# Matching a prescribed formation energy within crystals of space group I4/mmm

Among 14 crystals of space group I4/mmm, one with a formation energy of -1.143 eV/atom within 0.090 eV/atom is sought. Candidates are calculated one after another using PBE in CP2K.

The mean nearest-neighbour distance of every candidate is known from earlier calculations and is given in the following table.

| candidate | mean nearest-neighbour distance (Å) |
|---|---|
| YPd2Si2 | 2.5505 |
| Ba2PbO4 | 2.3233 |
| TaGa3 | 2.7120 |
| MnFe2Pt | 2.5804 |
| LaReBiSb | 3.0325 |
| WMo2 | 2.7435 |
| K2PdH4 | 2.0111 |
| Nb5SbO6 | 2.1009 |
| ScMn4Al8 | 2.5518 |
| ZrHf2NbPb4O12 | 2.2249 |
| Al4Ag | 2.8424 |
| Zr2N2O | 2.0550 |
| TaGe2 | 2.7874 |
| LuMn4Al8 | 2.5663 |

In earlier work on crystals of space group I4/mmm, crystals with a larger mean nearest-neighbour distance were mostly found to have a higher formation energy. The search uses this tendency to select candidates. Calculated first, WMo2 has a formation energy of 0.002 eV/atom. Since the result is too high, Ba2PbO4 is chosen next for its smaller mean nearest-neighbour distance (2.3233 Å). Its calculation yields -1.978 eV/atom. A straight line through the last two results places the target at a mean nearest-neighbour distance of about 2.5005 Å. Of the remaining candidates, YPd2Si2 comes closest (2.5505 Å) and gives -0.927 eV/atom. The search ended without a match. The results so far and the rule that guided the search place the wanted crystal at a mean nearest-neighbour distance between 2.3233 Å and 2.5505 Å, but none of the untried candidates lies in that range. The closest result was that of YPd2Si2, at -0.927 eV/atom.